**Selecting among crystals of space group C2/m by formation energy**

This section identifies which of 13 crystals of space group C2/m reaches a formation energy of -2.6820 eV/atom to within 0.1000 eV/atom. Each candidate is calculated in turn with PBE in Quantum ESPRESSO 7.5. Earlier calculations give the mean nearest-neighbour distance for every candidate, as listed in the following table.

| candidate | mean nearest-neighbour distance (Å) |
|---|---|
| CoCu2 | 2.458 |
| ScInN2 | 2.276 |
| Hf3NbN4 | 2.232 |
| Mg4ZnS5 | 2.588 |
| Al4GeO8 | 1.815 |
| FeCo | 2.450 |
| Nb4SiCN2 | 2.201 |
| Ag2CO3 | 1.698 |
| NiCu4 | 2.524 |
| Zr2Si3Pb | 2.618 |
| YSc6InN8 | 2.250 |
| Zr3Ti2N5 | 2.187 |
| La4NiPdO8 | 2.144 |

The choice of candidates follows a trend from earlier results for crystals of space group C2/m: a larger mean nearest-neighbour distance mostly comes with a higher formation energy.

The calculation begins with La4NiPdO8 and yields -2.4676 eV/atom.

The value is too high. We therefore turn to Al4GeO8, whose mean nearest-neighbour distance is smaller at 1.815 Å, and obtain -2.6657 eV/atom.

The search is thus complete after two runs, with this crystal as the result.